For ScTaO4 (P2/c), I look for the strain along [001] under uniaxial stress at which the minimum direct gap comes to 6.87 eV, within 0.01 eV, using GLLB-SC in GPAW. I relaxed the crystal structures beforehand with r2SCAN, a different method from the one behind these values. Keep in mind that the setup allows -1.5, 0, +1.5 and +3 % and nothing else.

I start at 0 % and get 6.94 eV. That is too high, and one run does not tell me which way to go, so I make a second run at +1.5 %. It gives 6.87 eV. This meets the target 6.87 eV within the tolerance, so no further runs are needed.